Finding a crystal with a chosen change in volume per atom among chlorine-doped crystals

The question in this section is which of 11 chlorine-doped crystals has a change in volume per atom of 2.7 %, to within 0.2 %. The change in volume per atom was calculated one candidate at a time with PBE in VASP.

Earlier calculations give the distance to the site's neighbours for every candidate, as shown in the following table.

```
candidate   crystal structure                                                              defect  mean distance to neighbours (Å)
KTaO3                  P4/mmm   Cl-doped, −1% biaxial strain in the (001) plane, cell of 30 atoms                            2.299
Fe2P                    P-62m                                          Cl-doped, cell of 27 atoms                            2.333
TiO2                 P4_2/mnm                                          Cl-doped, cell of 24 atoms                            2.405
Al2Ga2GeO8               C2/m                                          Cl-doped, cell of 26 atoms                            2.203
Zr4HfC2N3                 R3m                                          Cl-doped, cell of 30 atoms                            2.600
PdS2                     Pa-3                                          Cl-doped, cell of 24 atoms                            2.529
Zn2SeS                 P6_3mc                                          Cl-doped, cell of 32 atoms                            2.616
MgCdTe2                  P3m1                                          Cl-doped, cell of 36 atoms                            2.870
MnCoF4                   Cmm2                                          Cl-doped, cell of 24 atoms                            2.312
YB2                    P6/mmm  Cl-doped, −1% biaxial strain in the (0001) plane, cell of 24 atoms                            2.406
PbSe                rock salt                                          Cl-doped, cell of 32 atoms                            3.207
```

The choice of candidates was guided by earlier results for chlorine-doped crystals, in which a larger distance to the site's neighbours is mostly accompanied by a smaller change in volume per atom. The search started with Cl-doped PdS2, giving a change in volume per atom of 0.6 %. Since the result is too low, I moved to Cl-doped Fe2P, whose distance to the site's neighbours is smaller at 2.333 Å, and this gives 0.1 %. This is further from the target than before, despite the distance to the site's neighbours of Cl-doped Fe2P, so the distance to the site's neighbours alone cannot guide the search. I carried on nonetheless. Since the result is too low, I moved to Cl-doped Al2Ga2GeO8, whose distance to the site's neighbours is smaller at 2.203 Å, and this gives 10.7 %. A linear estimate based on the last two results suggests a distance to the site's neighbours of about 2.301 Å. Of the remaining crystals, Cl-doped KTaO3 (2.299 Å) lies nearest to this, and its result is 2.7 %. Since this is within the tolerance, the search ended here with the crystal that was being looked for, having needed four runs.